Calculations with PBEsol in VASP 6.6.1 are carried out at several values of the biaxial strain in the (001) plane until the band gap of GeSnO4 (Pnc2) lies within 0.05 eV of 0.74 eV. Calculations are available at the following settings only: -3, -1.5, 0, +1.5 and +3 %.

A first run at 0 % gives 1.32 eV.

This is too high, and a single run cannot show which way to move, so a second run is made at +1.5 %. It gives 1.03 eV.

A linear estimate from the last two results places the target near +3.0 %. The closest setting that can be used is +3 %, which yields 0.71 eV.

That result lies within the tolerance, and the search is complete.